The question is which of 10 films with (100) faces that contain silicon has a work function within 0.02 eV of 4.00 eV. Calculations with PBE in Quantum ESPRESSO 7.5 are made for one candidate after another. The table below lists the mean nearest-neighbour distance for each candidate. The values come from earlier calculations.

| candidate | crystal structure | film | mean nearest-neighbour distance (Å) |
|---|---|---|---|
| TaWSi4(100) | Cmmm | 4.6 Å | 2.5772 |
| CoNi2Si6(100) | I4/mmm | 3.8 Å | 2.2763 |
| WMoSi4(100) | C2/m | 3.9 Å | 2.5091 |
| La2AlPtSi2(100) | Imm2 | 8.5 Å | 2.6717 |
| LaAu2Si2(100) | I4/mmm | 8.8 Å | 2.6301 |
| HfCoNiSi2(100) | I-4m2 | 5.6 Å | 2.3365 |
| MnCoSi(100) | Pnma | 8.6 Å | 2.3127 |
| TiPtSi2(100) | Pmn2_1 | 4.0 Å | 2.4634 |
| ScNi2Si2(100) | I4/mmm | 3.8 Å | 2.3061 |
| V2CoRuSi2(100) | Pmn2_1 | 5.5 Å | 2.3228 |

The choice of candidates rests on earlier results for films with (100) faces that contain silicon. In these, the work function is mostly smaller where the mean nearest-neighbour distance is larger.

The first calculation is for CoNi2Si6(100). It yields a work function of 4.50 eV.

The result is above the target. The next candidate, TiPtSi2(100), has a larger mean nearest-neighbour distance of 2.4634 Å and gives 4.57 eV.

The rule of thumb fails for TiPtSi2(100), whose result moved away from the target. The mean nearest-neighbour distance does not determine everything. Since the result is too high, La2AlPtSi2(100) is chosen next for its larger mean nearest-neighbour distance of 2.6717 Å. It yields 3.44 eV.

A straight line through the last two points indicates a mean nearest-neighbour distance of about 2.5685 Å, and TaWSi4(100), whose mean nearest-neighbour distance of 2.5772 Å is the nearest among the rest, returns 4.44 eV.

A straight line through the last two results puts the target at a mean nearest-neighbour distance of about 2.6188 Å. Of the crystals left, LaAu2Si2(100) comes nearest (2.6301 Å) and gives 4.00 eV.

With this result, the target of 4.00 eV is met within the tolerance. The crystal sought has thus been found.